### Finding the biaxial strain in the (100) plane that gives RuWO4 (Cmmm) a target volume per atom

We look for the biaxial strain in the (100) plane at which RuWO4 (Cmmm) has a volume per atom of 10.475 Å³, within 0.020 Å³, using PBEsol calculations in SIESTA 5.4.2. Calculations are available only at the following settings: -2.25, -1.5, -0.75 and 0 %.

The search begins at 0 %, with a result of 10.747 Å³.

The value so far is too high. Since stretching a crystal usually gives it more volume, the next run moves to -1.5 %, which gives 10.485 Å³.

That falls within the tolerance, which ends the search. It took two runs in total.